The task is to find the biaxial strain in the (001) plane at which Al2GaAs2P (Cm) has a volume per atom of 22.23 Å³, within 0.03 Å³. The runs use PBE in VASP. Runs can be made only at -2.25, -1.5, -0.75 and 0 %. Settings in between cannot be run.

At 0 %, the first run gives 22.65 Å³. Because stretching a crystal usually gives it more volume and the current value is too high, the next setting to try is -1.5 %. This yields 22.22 Å³.

At -1.5 % the value is 22.22 Å³. The target is met after two runs. By interpolation, the value would be exactly 22.23 Å³ at about -1.465 %.